The task is to find, among 13 crystals of space group Pm that contain bromine, a crystal whose formation energy is -0.35 eV/atom, within 0.08 eV/atom. Each candidate is calculated in turn with PBEsol as implemented in GPAW 26.7.0. As a starting point, the table below gives the mean nearest-neighbour distance of each candidate, taken from earlier calculations.

| candidate | mean nearest-neighbour distance (Å) |
|---|---|
| CsRbGe2Br6 | 2.712 |
| Cs4Pb4BrCl11 | 2.946 |
| CsSrBr2Cl | 3.041 |
| Cs4Sn4Br5Cl7 | 2.881 |
| Cs4Pb4Br11Cl | 3.076 |
| Cs4Sn4BrCl11 | 2.827 |
| VMnBi2Br2 | 2.630 |
| VMnAs2Br2 | 2.442 |
| FeNiP2Br2 | 2.261 |
| Sc2Br3Cl3 | 2.558 |
| CsKGe2Br6 | 2.697 |
| K2GeSnBr6 | 2.759 |
| Y2Br3Cl3 | 2.762 |

The choice of the next candidate follows a tendency seen in earlier results for crystals of space group Pm that contain bromine, where a larger mean nearest-neighbour distance mostly goes with a lower formation energy. The search begins with CsRbGe2Br6. Its formation energy is -1.22 eV/atom. With the result below the target, we continue with VMnAs2Br2, whose mean nearest-neighbour distance is smaller at 2.442 Å. It gives -0.31 eV/atom. No further crystals need to be examined, since this one meets the target within the tolerance.